At what biaxial strain in its plane does the film height of Sb2Te3 (single layer) reach 7.28 Å, within 0.01 Å? We answer this with PET-OMAD-S+D3(BJ) calculations in UPET 0.3.1. Keep the available settings in mind. They are -0.5, 0, +0.5 and +1 %, and nothing in between.

The first run, at 0 %, gives 7.37 Å. Too high. We do not yet know which way the setting should move. A second run at -0.5 % gives 7.42 Å. From the last two runs, a linear estimate puts the target at about +0.90 %. We take +1 %, the closest available. It gives 7.28 Å. That is within the tolerance, so the search stops here.